The question is which biaxial strain in the (001) plane brings the mean nearest-neighbour distance of CuBr (zinc blende) to 2.4242 Å, within 0.0006 Å. Each run uses PBEsol in VASP. Available settings for runs: 0, +1, +2 and +3 %, and none in between.

Run one: 0 %, with 2.4202 Å. The value so far is too low. Since stretching a crystal usually moves its atoms apart, the next run uses +2 %, which gives 2.4277 Å. A straight line through the last two runs reaches the target at about +1.1 %. The nearest available setting, +1 %, gives 2.4238 Å. That meets the target of 2.4242 Å within tolerance. The search stops here, after three runs.